We determine, with PBEsol in GPAW 26.7.0, the thickness of a film with (11-20) faces at which Si3C (P3m1) attains a mean nearest-neighbour distance of 1.9908 Å to within 0.0010 Å. The accessible settings are restricted to 6.7, 8.4, 10.1 and 11.8 Å.

We begin at 10.1 Å and obtain 1.9987 Å. A second point is needed, as the value is too high and its trend unknown. At 8.4 Å, it is 1.9909 Å. The result lies within tolerance, so the search stops after two runs.